The aim was to find the biaxial strain in the (0001) plane for which the volume per atom of BiFeO3 (R3c) equals 12.854 Å³ within 0.010 Å³. All runs used PBE in VASP. Calculations are available only at the following settings: 0, +0.5, +1 and +1.5 %.

The search started at 0 % with a result of 12.772 Å³. It is known that stretching a crystal usually gives it more volume. As the value so far was too low, the search moved to +1 %, where the result was 12.940 Å³. From a linear estimate based on the last two runs, the target should be reached near +0.49 %. The run at +0.5 %, the nearest available setting, gives 12.853 Å³. The tolerance is thus satisfied, and the search terminates after three runs.